### Searching among crystals of space group Im-3m for a target effective electron mass

The question in this section is which of 8 crystals of space group Im-3m has an effective electron mass of 0.38 mₑ, to within 0.01 mₑ. The effective electron mass was calculated one candidate at a time with LDA in VASP 6.6.1.

The band gap of each candidate is already known from earlier calculations and is listed in the table below.

```
candidate,band gap (eV)
Ba4ZrPb3O12,0.9
CsK3Cl4,4.8
Cs3KCl4,4.6
Ba4Zr3SnO12,3.7
Rb4CaCd3Cl12,2.6
Ba4Zr3HfO12,3.2
Rb4Ca3CdCl12,4.4
Ba4Zr3PbO12,2.5
```

The choice of candidates was guided by earlier results for crystals of space group Im-3m, in which a larger band gap is mostly accompanied by a larger effective electron mass.

1. First, Ba4Zr3HfO12 was calculated, and the result is 0.46 mₑ.
2. The value is above the target, so the next candidate has a smaller band gap. This is Ba4Zr3PbO12 (2.5 eV), which gives 0.37 mₑ.

This lies close enough to the target of 0.38 mₑ, so the search ended with this crystal after two runs.